### Reaching a chosen mean nearest-neighbour distance in Co3Ni2Si10 (I4/mmm) by adjusting biaxial strain in the (110) plane

Calculations with MACE-MPA-0 in MACE are used to determine the biaxial strain in the (110) plane at which the mean nearest-neighbour distance of Co3Ni2Si10 (I4/mmm) comes to 2.315 Å, within a tolerance of 0.001 Å. The calculations, however, can only be carried out at -2.4, -1.6, -0.8 and 0 %, and at no other settings.

At −2.4 %, the initial run gives a value of 2.312 Å.

The result up to this point is too low. It is known that stretching a crystal usually moves its atoms apart, so the setting has to be shifted accordingly, and with −1.6 % the calculation gives 2.315 Å.

This meets the target of 2.315 Å within the tolerance, and so the search is finished.